## Selecting from crystals that contain lithium by minimum direct gap

Among 9 crystals that contain lithium, one with a minimum direct gap of 1.470 eV, within 0.100 eV, is sought. Candidates are calculated one at a time with SCAN in GPAW. The structures were relaxed beforehand with PBE+D3(BJ). Known values of mean atomic mass for the candidates:

| candidate | structure | mean atomic mass (u) |
|---|---|---|
| LiH2N | Pccn | 6 |
| Li2As3 | C2/m | 48 |
| LiH2N | P-42_1m | 6 |
| LiSbO2 | P4mm | 40 |
| LiLaO2 | P4/mmm | 44 |
| LiH2N | Fddd | 6 |
| LiH2N | I-4 | 6 |
| LiAsO2 | P4mm | 28 |
| LiH2N | P4_2/ncm | 6 |

The choice is guided by earlier results for crystals that contain lithium: where the mean atomic mass is higher, values of minimum direct gap are mostly lower.

The search starts with Li2As3: 0.769 eV. The value is too low, so LiSbO2 is tried next for its lower mean atomic mass of 40 u. It gives 1.745 eV. A linear estimate from the last two results points to a mean atomic mass of about 42 u. The nearest remaining candidate is LiLaO2, at 44 u, which gives 1.401 eV. This crystal is the one looked for, found after three runs.